This search targets a band gap of 0.95 eV (within 0.02 eV) for Sc3GaN4 (I4/mmm) by varying the thickness of a film with (100) faces. All runs use PBE in the unnamed code. For this question I was limited to 4.5, 6.7, 9 and 11.2 Å.

I start at 6.7 Å and obtain 1.05 eV.

The value so far exceeds the target. To find the right direction, I make a second run at 4.5 Å and find 1.33 eV.

The previous step led away from the target. A run on the other side, at 9 Å, yields 0.96 eV.

The result agrees with 0.95 eV within the tolerance, which concluded the search. In total I made three runs.

All calculations described above appear in the following table, in the order they were made.

| thickness (Å) | band gap (eV) |
|---|---|
| 6.7 | 1.05 |
| 4.5 | 1.33 |
| 9 | 0.96 |